The search covers 10 crystals of four elements. The goal is an effective hole mass of 0.17 mₑ, within 0.03 mₑ. Each candidate is calculated in turn with HLE17 in VASP 6.6.1. The geometries come from an earlier relaxation with PBEsol.

The minimum direct gap of each candidate is known from earlier calculations. The table lists it.

\begin{tabular}{lrr}
\hline
candidate & structure & minimum direct gap (eV) \\
\hline
AlHgSbSe & R3m & 0.46 \\
MgBeHg2Te4 & P3m1 & 0.76 \\
ZnAlSbSe & R3m & 0.90 \\
Zn3CdSe2S2 & Cmm2 & 2.34 \\
Zn3PbSe2S2 & Cmm2 & 2.48 \\
Zn3SnSe2S2 & Cmm2 & 2.27 \\
MgZn3Se2S2 & Cmm2 & 2.90 \\
MgZn2BeTe4 & P3m1 & 2.42 \\
AlCdSbSe & R3m & 1.22 \\
MgBeCd2Te4 & P3m1 & 1.99 \\
\hline
\end{tabular}

Earlier results on crystals of four elements give a trend. Where the minimum direct gap is larger, the effective hole mass is mostly larger. The choice of candidate follows it.

AlCdSbSe goes first and gives 0.24 mₑ.

This is above the target. A candidate with a smaller minimum direct gap is needed, and MgBeHg2Te4 (0.76 eV) is chosen. It gives 0.24 mₑ.

The result lies above the target. Next is AlHgSbSe, with a smaller minimum direct gap of 0.46 eV. It gives 0.18 mₑ.

This crystal is the one sought. No further candidates need checking.